# A search of films that contain indium for a given electron affinity

Which of 13 films that contain indium reaches an electron affinity of 4.30 eV, within 0.08 eV? Candidates are calculated one after another with PBE in CP2K. For each candidate, the mean nearest-neighbour distance is available from earlier calculations. The values are as follows.

```
candidate,crystal structure,film,mean nearest-neighbour distance (Å)
GaInAsP(11-20),R3m,8.3 Å,2.467
ScInN2(11-20),R-3m,6.6 Å,2.133
InN(10-10),wurtzite,12.3 Å,2.145
In3SbAsP(010),Imm2,8.9 Å,2.660
In2PN(11-20),P3m1,3.9 Å,2.192
In2SbP(110),–,"8 Å, Sb at the surface",2.600
GaInN2(010),Pmc2_1,17.7 Å,2.018
In2BN3(110),–,"11 Å, B at the surface",1.863
In2AsN(110),–,"9 Å, N at the surface",2.316
AgInTe2(110),I-42d,9.1 Å,2.792
AlIn2Cu3O6(100),–,"14 Å, O at the surface",1.899
InP(10-10),wurtzite,3.6 Å,2.526
GaInSbAs(11-20),R3m,6.5 Å,2.619
```

In earlier results for films that contain indium, the mean nearest-neighbour distance and the electron affinity mostly move in opposite directions. A candidate with a larger mean nearest-neighbour distance is therefore expected to have a smaller electron affinity.

First run: ScInN2(11-20), giving 4.02 eV. The value is too low. AlIn2Cu3O6(100), whose mean nearest-neighbour distance is smaller at 1.899 Å, gives 5.80 eV. The value is too high. GaInN2(010), whose mean nearest-neighbour distance is larger at 2.018 Å, gives 4.67 eV. Search closed without a match after three runs. The results so far and the search rule indicate that the wanted crystal should have a mean nearest-neighbour distance between 2.018 Å and 2.133 Å. None of the untried candidates falls in that interval. Closest result: ScInN2(11-20), at 4.02 eV.